The question is at which biaxial strain in the (0001) plane the mean nearest-neighbour distance of WMoTe2Se2 (P-6m2) reaches 2.640 Å, within 0.001 Å. Calculations with rev-vdW-DF2 in VASP 6.6.1 answer it. Runs are available only at -0.5, 0, +0.5 and +1 %.

The first run, at +0.5 %, gives 2.643 Å. The last result was too high. The next setting was chosen on the side indicated by a known effect. That effect is that stretching a crystal usually moves its atoms apart. With -0.5 %, the value is 2.637 Å. The last two runs, joined by a straight line, point to about 0.00 %. The next run is at 0 %, the nearest setting. It gives 2.640 Å. This is within the tolerance of the target, so the search stops.